We search among 10 films with (100) faces that contain arsenic for one with a work function of 4.937 eV within 0.080 eV, computing one candidate at a time with PBEsol in the unnamed plane-wave code. Earlier calculations give the mean nearest-neighbour distance for every candidate, as the following table shows.

```
candidate,crystal structure,film,mean nearest-neighbour distance (Å)
NiRhAs(100),P4/nmm,7.1 Å,2.3483
LaPrMn2As2(100),–,"8 Å, Pr at the surface",2.5078
SrRu2As2(100),I4/mmm,8.3 Å,2.5550
Ga5AsP3N(100),Imm2,5.6 Å,2.2303
LiMgAs(100),P4/nmm,11.8 Å,2.5567
CeGaNi2As(100),I4mm,4.1 Å,2.3654
Al3BiAs2(100),I-4m2,6.2 Å,2.5042
Ni4BiAs3(100),Imm2,5.5 Å,2.3352
CuAsS(100),Pnma,22.5 Å,2.2486
Ba3LaAs2(100),Immm,4.7 Å,3.0855
```

Among films with (100) faces that contain arsenic, a larger mean nearest-neighbour distance has mostly gone together with a smaller work function in earlier results, and the search makes use of this.

Candidate one is LiMgAs(100), which yields 3.681 eV. Too low. Next comes Ga5AsP3N(100), with a smaller mean nearest-neighbour distance of 2.2303 Å. We obtain 4.985 eV. That is within the tolerance, so the search has found its crystal.